Task: find the biaxial strain in the (0001) plane at which the volume per atom of Cd2HgF6 (P-3m1) reaches 14.43 Å³, within 0.02 Å³. Calculations with MACE-MPA-0 in MACE. Runs are available only at -1.5, 0, +1.5 and +3 %.

Initial setting -1.5 %, result 14.24 Å³.

Because stretching a crystal usually gives it more volume, a value that is too low calls for a step toward 0 %. Run at 0 %: 14.31 Å³.

A line through the last two results gives about +2.6 %. Nearest setting is +3 %, result 14.55 Å³.

Estimate by straight line: +1.5 %. Next run at +1.5 %: 14.42 Å³.

+1.5 % gives 14.42 Å³, which meets the target of 14.43 Å³. Four runs in total.